Adjustment of the thickness of a film with (11-20) faces for a chosen density of states near the Fermi level of ZrMoCN (P3m1)

The question here is at which thickness of a film with (11-20) faces the density of states near the Fermi level of ZrMoCN (P3m1) reaches 0.56 states/eV per atom, within 0.02 states/eV per atom. I answered it with LDA calculations in Quantum ESPRESSO. I could run the calculations only at the following settings: 4.5, 6, 7.5 and 9 Å.

I began at 9 Å, which gave 0.49 states/eV per atom. Since the first result, taken at the outermost setting, was too low, only one direction was left to explore. The next run used 7.5 Å and returned 0.56 states/eV per atom. With this value inside the tolerance, I ended the search, having made two runs.